For Ti2In3Au3 (Amm2), the pressure is varied until the density is within 0.030 g/cm³ of 11.933 g/cm³. The runs use PBEsol in VASP 6.6.1. No runs can be made at settings other than 0, 1.5, 3, 4.5 and 6 GPa.

The search begins at 0 GPa, which gives 11.704 g/cm³.
So far the result is too low. It is known that pressure raises the density. This points to 3 GPa as the next setting, and it gives 11.989 g/cm³.
The next run is placed at 1.5 GPa, between 0 GPa and 3 GPa, whose results enclose the target. It gives 11.849 g/cm³.
The search ends without a setting inside the tolerance. Of the two neighbours 1.5 GPa and 3 GPa, which bracket 11.933 g/cm³, the closer result comes from 3 GPa, with 11.989 g/cm³. Interpolating linearly between them gives about 2.4 GPa.

Runs described in this section are collected below in the order they were carried out.

| pressure (GPa) | density (g/cm³) |
|---|---|
| 0 | 11.704 |
| 3 | 11.989 |
| 1.5 | 11.849 |